### Worked example: finding the share of Se replaced by Te at which Sn4Se3S5 (single layer) reaches a chosen lattice parameter a

The task: find the share of Se replaced by Te at which Sn4Se3S5 (single layer) has a lattice parameter a of 3.808 Å, give or take 0.004 Å. Each trial is a PET-OMat-S calculation run in UPET. Only the settings 0, 33.3, 66.7 and 100 % are open to us, so we work with these.

At 0 %, the first calculation gives 3.765 Å.

We began at one end of the range and got a value below the target. The search can only continue in one direction now. Trying 66.7 % gives 3.810 Å.

That is close enough to the target of 3.808 Å, and we can stop.